Finding the share of Si replaced by Ge that gives SiO2 (P4_2/mnm) a set density

The density of SiO2 (P4_2/mnm) depends on the share of Si replaced by Ge. We look for the setting that gives 4.255 g/cm³, within 0.100 g/cm³. Each run uses LDA in VASP 6.6.1. We can run the calculation only at 0, 25, 50, 75 and 100 %.

At 50 % the calculation gives 5.394 g/cm³. The value is too high. One run does not show which way to go, so we try 0 %. It gives 4.308 g/cm³. The result is within the tolerance, so no further run is needed.